### TiNbGe4 (F222): tuning the lattice parameter a through the pressure

We seek the pressure at which TiNbGe4 (F222) has a lattice parameter a of 4.94 Å. A deviation of 0.01 Å is accepted. The lattice parameter a is calculated with SCAN, using VASP 6.6.1. Only the settings 0, 5, 10 and 20 GPa can be computed. Values between them are not available.

The first setting is 10 GPa. It gives 4.89 Å.

So far the result is too low. It is known that pressure usually shortens the lattice parameters. The search therefore moves to 0 GPa. The value there is 5.00 Å.

Drawing a straight line through the last two points, we expect the target near 5.5 GPa. The run at 5 GPa, the nearest setting, gives 4.94 Å.

This is within the tolerance. No further run is needed.

The following table summarises the runs. The order is that in which they were carried out.

| pressure (GPa) | a (Å) |
|---|---|
| 10 | 4.89 |
| 0 | 5.00 |
| 5 | 4.94 |